### Tuning the ionisation energy of Li2S (antifluorite) by thickness of a film with (111) faces

This section reports on a search for the thickness of a film with (111) faces at which Li2S (antifluorite) attains an ionisation energy of 4.703 eV, with a tolerance of 0.005 eV. All runs use PBEsol in Quantum ESPRESSO. Before the present calculations, PBE had been used to relax the crystal structures. Runs are possible at 6.6, 9.9, 13.2 and 16.5 Å and at no other settings.

The initial run was made at 16.5 Å and produced 4.656 eV. The starting setting was the most extreme one available. Its value fell short of the target. Settings on the far side do not exist, so the search moved the other way. With 9.9 Å, the value is 4.702 eV. This lies within the tolerance of the target, and the search is concluded after two runs.